**Biaxial strain in the (100) plane required for a specified strain normal to the plane in Cd4HgTe3Se2 (Imm2)**

Target: a strain normal to the plane of -0.86 % for Cd4HgTe3Se2 (Imm2), tolerance 0.10 %. Variable: biaxial strain in the (100) plane. Calculations: r2SCAN in VASP. Calculations can be carried out for -1, -0.5, +0.5 and +1 % only, and at no other setting.

The search starts at -1 %, which gives 0.97 %.

Status: too high. Because a crystal that is stretched in a plane usually gets thinner across it, the search moves to +0.5 %, which yields -0.47 %.

Drawing a straight line through the last two points puts the target near +0.91 %. The run at +1 %, the closest available setting, gives -0.93 %.

This satisfies the tolerance, so no further runs are needed. Total: three runs.

All runs described above are listed below in the order in which they were made.

```
strain (%)  normal strain (%)
-1                       0.97
0.5                     -0.47
1                       -0.93
```